The target is a minimum direct gap of 0.58 eV, within 0.04 eV, among 11 crystals that contain arsenic. Each candidate is calculated separately with PBE in VASP.

Known values of formation energy from earlier calculations:

| candidate | structure | formation energy (eV/atom) |
|---|---|---|
| Al6GaAs6P | Imm2 | -0.482 |
| As2Te3 | C2/m | -0.015 |
| Mg2BeAsP | P3m1 | -0.435 |
| GaAl3As4 | R3m | -0.451 |
| CaCdAsI | Pmm2 | -0.766 |
| Al4GaSbAs4 | R3m | -0.369 |
| Al2In2SbAs2P | Pmm2 | -0.286 |
| BaCd2AsP | P4mm | -0.505 |
| Al6Sb2AsP3 | C2 | -0.394 |
| Al2BAs2P | Imm2 | -0.234 |
| TiTl2As2S6 | P-3 | -0.541 |

For crystals that contain arsenic, earlier results link a higher formation energy to lower values of minimum direct gap in most cases, which guides the choice of candidate.

For CaCdAsI, the first candidate, the minimum direct gap is 1.40 eV.

This is above the target. A candidate with a higher formation energy should help, and Al6GaAs6P has one, at -0.482 eV/atom. Its result is 1.43 eV.

Al6GaAs6P does not follow the rule of thumb: its result is further from the target. Other factors besides the formation energy play a part, and the search continues. To bring the value down, the search moved to a higher formation energy: Al2BAs2P, with -0.234 eV/atom, gave 0.66 eV.

This is more than the target, which points toward a higher formation energy. As2Te3, with -0.015 eV/atom, gives 0.56 eV.

The search therefore ends here with the crystal sought.